The search covers 11 crystals of three elements, looking for a maximum zone-centre phonon frequency without LO shift of 154.7 cm⁻¹ give or take 20.0 cm⁻¹. Each candidate is calculated in turn, with SevenNet-0 in SevenNet 0.13.0.

Known in advance for every candidate is its mean atomic mass, given here.

| candidate | structure | mean atomic mass (u) |
|---|---|---|
| TaNb2Ru3 | P4/mmm | 111.66 |
| BeCu3O4 | P-43m | 32.96 |
| TiNb3N4 | P-6m2 | 47.83 |
| Ni8Si7Ge | Pm | 46.17 |
| NiCu2Sn | Amm2 | 76.12 |
| In3TlN4 | P3m1 | 75.61 |
| Ti3WO8 | C222 | 37.95 |
| HfSn3S8 | P-4m2 | 65.92 |
| Ge2SnO6 | C222 | 40.00 |
| MnCoNi6 | P4/mmm | 58.25 |
| InCo4Bi | P-6m2 | 93.26 |

In earlier results for crystals of three elements, the maximum zone-centre phonon frequency without LO shift was mostly lower where the mean atomic mass was higher. This rule, limited to crystals of three elements, informs the selection.

For TiNb3N4, the first candidate, the maximum zone-centre phonon frequency without LO shift is 621.2 cm⁻¹. Above the target, so the search moves to a higher mean atomic mass. InCo4Bi, with 93.26 u, gives 203.7 cm⁻¹. Too high. The next candidate should have a higher mean atomic mass, so TaNb2Ru3 (111.66 u) is tried. It gives 144.9 cm⁻¹. This is the crystal in question, and the search ends.